The aim is to find the biaxial strain in the (111) plane that brings the c-axis Drude plasma energy of W (bcc) to 7.466 eV, within a tolerance of 0.020 eV. The calculations are carried out with r2SCAN in the unnamed plane-wave code. It should be recorded that runs were possible at -2, -1, +1 and +2 % and at no other settings.

A first calculation was made at -1 %. It gave 7.560 eV. As the value is too high and the direction is not yet known, a second point was calculated at +2 %. The result was 7.428 eV.

A linear estimate from the last two results places the target near +1.1 %. The run at +1 %, the closest setting available, gave 7.472 eV. The target is thus met within the tolerance, and the search concludes.